The basal-plane phonon-limited resistivity at 300 K is to be calculated, candidate by candidate, for 8 crystals of space group P-3m1 until one matches 18.91 μΩ cm within 0.50 μΩ cm. All runs use PBEsol in the unnamed code. Earlier calculations give the Drude plasma energy of each candidate:

| candidate | Drude plasma energy (eV) |
|---|---|
| NiAgSn2 | 6.4 |
| CuAuGe2 | 7.7 |
| TiNb2C3 | 6.2 |
| Zr2HfN3 | 8.2 |
| HfNb2C3 | 5.4 |
| Hf2TiSi3 | 2.5 |
| AgPdSn2 | 7.0 |
| ZrNb2C3 | 5.5 |

Prior data on crystals of space group P-3m1 link a higher Drude plasma energy with a lower basal-plane phonon-limited resistivity at 300 K in most cases. This relation directs the search.

For Hf2TiSi3, the first candidate, the basal-plane phonon-limited resistivity at 300 K comes out as 23.54 μΩ cm. Too high: the next candidate needs a higher Drude plasma energy. HfNb2C3, at 5.4 eV, yields 21.43 μΩ cm. This is too high, so a crystal with a higher Drude plasma energy follows: TiNb2C3, with 6.2 eV. It gives 18.67 μΩ cm. This crystal meets the target of 18.91 μΩ cm within the tolerance, so the search stops here.